At which shear strain between [100] and [001] does the band gap of SiGeO4 (I-4) come to 5.229 eV, within 0.006 eV? This question is answered here with WC calculations in GPAW 26.7.0. These calculations start from crystal structures which had been relaxed with HSE06 beforehand. Only the settings 0, +1.8, +3.6 and +5.4 % were available for the runs.

I started with a run at 0 %, which gives 5.242 eV. Run one used an end setting and came out too high. That leaves settings on one side only. Next is +3.6 %, which gives 5.184 eV. Since the results at 0 % and +3.6 % lie on either side of the target, the next step is +1.8 %, which lies between them and gives 5.227 eV. Since this result lies within the tolerance, the search was complete after three runs.